## Finding the biaxial strain in the (0001) plane that gives Pb3TeSeS (P3m1) a chosen density

The task is to find the biaxial strain in the (0001) plane at which Pb3TeSeS (P3m1) has a density of 8.689 g/cm³. A result within 0.020 g/cm³ counts. We use LDA in GPAW. Keep in mind that we cannot pick any setting we like. Runs exist for -3, -2, -1 and 0 % and nothing else.

First try: 0 %. This gives 8.489 g/cm³.
So far the value is too low. Since stretching a crystal usually lowers its density, the search moves to -1 %. That run gives 8.563 g/cm³.
A linear estimate gives about -2.7 %. We pick -3 %, the closest available setting. The run gives 8.721 g/cm³.
We have the target trapped between -3 % and -1 %. The next run goes in the middle ground, at -2 %. It returns 8.637 g/cm³.
So the available settings are not fine enough. The target of 8.689 g/cm³ falls between the results for -3 % and -2 %, two neighbours, and both miss. The closer result is for -3 %: 8.721 g/cm³. A linear estimate places the target at about -2.6 %.